### GaSe (single layer): the biaxial strain in its plane that gives the wanted band gap

For GaSe (single layer), the biaxial strain in its plane giving a band gap of 1.823 eV (within 0.030 eV) is determined by a series of PBEsol+D3 runs in GPAW. No settings other than 0, +0.75, +1.5 and +2.25 % were considered in the runs.

The first calculation, at 0 %, results in 2.178 eV.

Since the value at the extreme setting was already too high, the search is limited to the settings on one side. +0.75 % is tried next and gives 1.997 eV.

From the last two runs, a straight line suggests about +1.47 %. The closest setting available is +1.5 %, which yields 1.824 eV.

This is within the tolerance, and the search is ended.

All runs described above are listed below in the order in which they were made.

| strain (%) | band gap (eV) |
|---|---|
| 0 | 2.178 |
| 0.75 | 1.997 |
| 1.5 | 1.824 |